Search over pressure for InBi3S6 (R3m). Target minimum direct gap: 1.050 eV within 0.007 eV. Each run is an r2SCAN+D3(BJ) calculation in VASP. Calculations can be done for 0, 0.5, 1 and 1.5 GPa and for no other settings.

First setting 1 GPa. The value comes out as 1.087 eV.

The value lies above the target. A second run at 0 GPa should show the direction. It gives 1.191 eV.

By a straight line through the last two results, the target lies near 1.36 GPa. 1.5 GPa is the closest setting available. It yields 1.046 eV.

This is within the tolerance. The search ends here.